The search asks which of 12 crystals that contain silicon has a formation energy of 0.3888 eV/atom, within 0.0400 eV/atom. The formation energy is calculated with PBEsol in GPAW 26.7.0, one candidate at a time. The following table lists the candidates together with their volume per atom, which earlier calculations had already provided.

<table>
<tr><th>candidate</th><th>structure</th><th>volume per atom (Å³)</th></tr>
<tr><td>Ni3PtSiGe</td><td>P3m1</td><td>12.53</td></tr>
<tr><td>Ti3IrSi4</td><td>Pm</td><td>14.18</td></tr>
<tr><td>Al2SiGeO7</td><td>Cm</td><td>10.60</td></tr>
<tr><td>TaNbW2Si8</td><td>Cmmm</td><td>13.92</td></tr>
<tr><td>NbV2NiSi4</td><td>Pmm2</td><td>13.21</td></tr>
<tr><td>Y2Re4SiGeC2</td><td>Amm2</td><td>15.54</td></tr>
<tr><td>Si3Sn6C</td><td>Cm</td><td>25.04</td></tr>
<tr><td>MnSi</td><td>P6_3/mmc</td><td>16.09</td></tr>
<tr><td>Si2Ge3Sn</td><td>C222_1</td><td>23.50</td></tr>
<tr><td>SrAlSiH</td><td>P3m1</td><td>18.47</td></tr>
<tr><td>HgSiN2</td><td>P3m1</td><td>12.32</td></tr>
<tr><td>Si5Ge3C2</td><td>Imm2</td><td>16.02</td></tr>
</table>

For crystals that contain silicon, earlier results show that the volume per atom and the formation energy mostly rise together, with a larger volume per atom usually meaning a higher formation energy. This pattern guided which candidates were tried.

For MnSi, the first crystal tried, the result is 0.3108 eV/atom.

That result is too low, so the next candidate is a crystal with a larger volume per atom: SrAlSiH, whose volume per atom is 18.47 Å³. It gives -0.4676 eV/atom.

With SrAlSiH, the result moved the wrong way despite the rule of thumb, so other factors besides the volume per atom play a part. The search is continued. Since the value lies below the target, the search moves to a larger volume per atom and takes Si2Ge3Sn (23.50 Å³), which yields 0.0464 eV/atom.

To bring the value up, the search turns to Si3Sn6C, which has a larger volume per atom of 25.04 Å³. Its result is 0.3757 eV/atom.

With this the search ended, since this crystal meets the target of 0.3888 eV/atom, after four runs in total.